For W3MoSe8 (single layer), the question is at which biaxial strain in its plane the minimum direct gap reaches 1.30 eV, within 0.01 eV. Calculations with PBE in PySCF answer it one run at a time. These calculations start from structures that had already been relaxed, using r2SCAN rather than the method applied here. It helps to keep in mind that the calculations cover just 0, +1, +2 and +3 %, and nothing beyond these settings.

At 0 %, the starting point, the result is 1.49 eV. The first run already used a setting at one end of the available range, and its result came out too high. That leaves only settings on one side to try, so the next run uses +1 %. It gives 1.39 eV. The last two points, joined by a straight line, suggest about +1.9 %. So the next run is at +2 %, the nearest setting, with a result of 1.30 eV. The target of 1.30 eV has now been reached closely enough, and the search finishes after three runs.